We search 10 crystals that contain calcium for a bulk modulus of 65 GPa, allowing 2 GPa. The candidates are calculated one after another with PET-OMAD-S, using UPET.

For each candidate the volume per atom is already known from earlier calculations:

| candidate | structure | volume per atom (Å³) |
|---|---|---|
| CaLiY6 | P-6m2 | 30.63 |
| SrCaCd4P4 | C2/m | 22.41 |
| NaCa6LiN2 | P-6m2 | 28.14 |
| CaMgTe2 | P3m1 | 38.06 |
| CaGe2 | CdI2 type | 22.47 |
| SrCaTe2 | P4/mmm | 33.74 |
| Sr2CaBi2 | P-3m1 | 37.45 |
| Ca2ZrSnS6 | P2_1/c | 21.59 |
| CaLa3 | Cu3Au type | 35.75 |
| Ca4P2O | I4/mmm | 21.07 |

For crystals that contain calcium, earlier results show that volume per atom and bulk modulus mostly move in opposite directions: a larger volume per atom usually means a lower bulk modulus. The choice follows from this. The first candidate is CaGe2, with a bulk modulus of 52 GPa. The value falls short of the target, which points to a crystal with a smaller volume per atom. Ca4P2O has 21.07 Å³, and its calculation gives 64 GPa. This is the crystal we were looking for, so the search ends here.